Finding the strain along [1-100] under uniaxial stress for a target volume per atom in AuPd (R-3m)

This search concerns AuPd (R-3m) and its volume per atom. The target is 16.40 Å³, with a tolerance of 0.01 Å³. The setting to vary is the strain along [1-100] under uniaxial stress, and the runs use rev-vdW-DF2 in CP2K. Runs can be carried out at -1.2, 0, +1.2 and +2.4 % and at no other settings.

We begin with a run at 0 %. This gives 16.31 Å³. At this point the value is too low. The relevant fact is that stretching a crystal usually gives it more volume. This points to +1.2 % as the next setting. The run gives 16.35 Å³. By a linear estimate, the target lies at about +2.7 %. We take the nearest available setting, +2.4 %. The result is 16.40 Å³. The result falls inside the tolerance. The search is complete.